Using PBE in VASP, I looked for the biaxial strain in the (100) plane at which the band gap of YScInN3 (I4mm) equals 0.62 eV to within 0.01 eV. I could only run the calculations at -3, -2, -1 and 0 %, so the answer has to come from those settings.

I started at 0 % and got 0.68 eV.

At the edge of the available range, the first setting gives a value above the target. The search is thus restricted to one side. Setting -1 % is tried next and yields 0.62 eV. This falls within the tolerance, and I stopped there.